The task is to find the biaxial strain in the (0001) plane at which Zn2GeSnO6 (R3) has a minimum direct gap of 1.663 eV. A result within 0.020 eV counts. We use optB88-vdW in CP2K. Keep in mind where the structures come from. They were relaxed earlier with PBE. The available settings are -2, -1, 0, +1 and +2 %. No values in between can be computed here.

We begin with a run at 0 %. It returns 1.778 eV. The value is above the target. With a single point we cannot yet see the direction. We try −1 %. The result is 1.880 eV. From a straight line through the last two results, we expect the target near +1.1 %. The nearest setting on offer is +1 %. There we get 1.661 eV. The result lies within the tolerance. The search is over after three runs.